Goal: find the strain along [110] under uniaxial stress at which CaBr2 (rutile) has a volume per atom of 34.215 Å³ within 0.040 Å³, using PBE calculations in GPAW. Sampling is restricted to -2, -1, 0, +1 and +2 %, with nothing in between.

With 0 % as the starting point, the value is 34.619 Å³. The value so far is too high. Since stretching a crystal usually gives it more volume, the next run moves to -1 %, which gives 34.408 Å³. Drawing a straight line through the last two points puts the target near -1.9 %, so -2 % comes next and gives 34.203 Å³. The target of 34.215 Å³ is met within the tolerance, and the search is complete after three runs.